### Finding the biaxial strain in the (0001) plane at which Sr2SiCO6 (R32) attains a chosen volume per atom

I sought the biaxial strain in the (0001) plane at which the volume per atom of Sr2SiCO6 (R32) reaches 16.123 Å³ within 0.020 Å³, using PET-OMat-S calculations in UPET 0.3.1. Calculations can be carried out only at the following settings: 0, +1, +2 and +3 %.

The first run, at 0 %, gave 15.827 Å³. Given that stretching a crystal usually gives it more volume, and that the value so far was too low, the appropriate next setting was +1 %. At this setting I found 15.919 Å³. A straight line through the last two runs reaches the target at about +3.2 %. The nearest available setting is +3 %, which gave 16.130 Å³. With this value inside the tolerance, I stopped the search after three runs in total.